# Finding the biaxial strain in the (001) plane that gives AlGaIn2O6 (Cm) a chosen effective hole mass

The biaxial strain in the (001) plane is varied for AlGaIn2O6 (Cm). The aim is an effective hole mass of 2.458 mₑ, with a tolerance of 0.003 mₑ. VASP computes each run with LAK. A separate relaxation with r2SCAN gave the crystal structures. The available settings are -2, -1, 0, +1 and +2 %. No others can be used.

We start at 0 %. The result is 2.413 mₑ. Too low. A single run cannot show the direction. The next run is at +1 %. It yields 2.450 mₑ. This moved toward the target but did not reach it. The next setting is +2 %, beyond the last. It yields 2.458 mₑ. This matches the target of 2.458 mₑ within the tolerance. The search ends after three runs.

All runs from the steps above are collected below in the order in which they were made.

| strain (%) | hole mass (mₑ) |
|---|---|
| 0 | 2.413 |
| 1 | 2.450 |
| 2 | 2.458 |